Given 12 crystals of the CsCl type, we look for one whose maximum zone-centre phonon frequency without LO shift equals 182.6 cm⁻¹ within 5.0 cm⁻¹, calculating candidates one by one with r2SCAN in the unnamed plane-wave code.

From earlier calculations, the candidates have the following mean nearest-neighbour distance:

```
candidate	mean nearest-neighbour distance (Å)
VRh	2.6251
BeNi	2.2414
VCo	2.5018
YZn	3.0882
ThAs	3.1614
ThP	3.0810
ZnAu	2.7269
CoW	2.5975
ZnCd	2.8757
ThSb	3.3466
ThBi	3.4114
MnPt	2.6944
```

In earlier results for crystals of the CsCl type, crystals with a larger mean nearest-neighbour distance mostly have a lower maximum zone-centre phonon frequency without LO shift. This rule, which applies to crystals of the CsCl type, directs the search. We begin with BeNi and obtain 503.6 cm⁻¹. The result exceeds the target. We therefore choose ThSb, whose mean nearest-neighbour distance is larger (3.3466 Å), and obtain 110.7 cm⁻¹. From the last two results, a linear estimate gives a mean nearest-neighbour distance of roughly 3.1444 Å. Among the candidates left, ThAs is nearest with 3.1614 Å. The result is 132.6 cm⁻¹. A linear estimate based on the last two runs points to a mean nearest-neighbour distance of about 2.7386 Å. ZnAu, at 2.7269 Å, is the nearest remaining choice and gives 135.8 cm⁻¹. This is too low, so a crystal with a smaller mean nearest-neighbour distance is tried next: CoW, whose mean nearest-neighbour distance is 2.5975 Å. It gives 225.3 cm⁻¹. A straight line through the last two results puts the target at a mean nearest-neighbour distance of about 2.6592 Å. Of the remaining candidates, VRh comes nearest (2.6251 Å). It gives 183.0 cm⁻¹. The search therefore ends with this crystal.